**The pressure at which Pb4SeS3 (R-3m) reaches a set lattice parameter c**

The task is to find the pressure at which the lattice parameter c of Pb4SeS3 (R-3m) reaches 41.3244 Å, within 0.0700 Å. Calculations with MACE-MPA-0 in MACE answer this. Calculations are available only at 0, 1.5, 3 and 6 GPa.

The search starts at 0 GPa. The result is 42.0832 Å.

A result that is too high calls for a change of setting. The change is chosen because pressure usually shortens the lattice parameters. 1.5 GPa is taken next. It yields 41.6835 Å.

A straight line through the last two runs reaches the target at about 2.8 GPa. The nearest available setting is 3 GPa. It gives 41.3318 Å.

The target of 41.3244 Å is reached within the tolerance. The search ends after three runs.

For reference, the following table gives every run in the order in which it was made.

| pressure (GPa) | c (Å) |
|---|---|
| 0 | 42.0832 |
| 1.5 | 41.6835 |
| 3 | 41.3318 |